Using biaxial strain in the (110) plane to adjust the volume per atom of TiCo3 (Cu3Au type)

Calculations with PET-OMat-S in UPET 0.3.1 are used to answer one question: at which biaxial strain in the (110) plane does TiCo3 (Cu3Au type) reach a volume per atom of 10.968 Å³, within 0.050 Å³? The choice is restricted. Runs are possible at -3, -1.5, 0, +1.5 and +3 %, and not at values in between.

At +3 %, the starting point, the value comes out as 11.893 Å³.

Here the result is too high. Since stretching a crystal usually gives it more volume, we can tell where to look rather than guess. The next run uses 0 %, and it yields 11.410 Å³.

A straight line through the last two runs reaches the target at about −2.7 %. The nearest available setting is −3 %, which gives 10.987 Å³.

That value is near enough to the target, so we stop after three runs.